Among 9 crystals of space group P-1, the workflow seeks one with a minimum direct gap within 0.100 eV of 5.640 eV, calculating the minimum direct gap with PBE0@PBE in GPAW for one candidate at a time. Structure relaxation was done separately, with PBEsol.

The following table gives the mean atomic mass of every candidate, known in advance.

<table>
<tr><th>candidate</th><th>mean atomic mass (u)</th></tr>
<tr><td>Li4TeO5</td><td>23.54</td></tr>
<tr><td>Li4GeO4</td><td>18.27</td></tr>
<tr><td>Li4SiO4</td><td>13.32</td></tr>
<tr><td>KLi3GeO4</td><td>21.84</td></tr>
<tr><td>Na4GeO4</td><td>25.40</td></tr>
<tr><td>Li4SnO4</td><td>23.39</td></tr>
<tr><td>Na4PbO4</td><td>40.35</td></tr>
<tr><td>Na4SnO4</td><td>30.52</td></tr>
<tr><td>Ca2MgP2H4O10</td><td>17.39</td></tr>
</table>

Within crystals of space group P-1, candidates with a higher mean atomic mass have mostly shown a smaller minimum direct gap in earlier results, which directs the selection.

The search starts with KLi3GeO4, whose minimum direct gap comes out as 6.198 eV.

Since the value is too high, the next candidate is Na4GeO4, whose mean atomic mass is higher (25.40 u). Result: 5.459 eV.

A straight line through the last two results puts the target at a mean atomic mass of about 24.53 u. Of the remaining candidates, Li4TeO5 comes nearest (23.54 u) and gives 5.602 eV.

With this crystal the target 5.640 eV is met, and the search ends after three runs.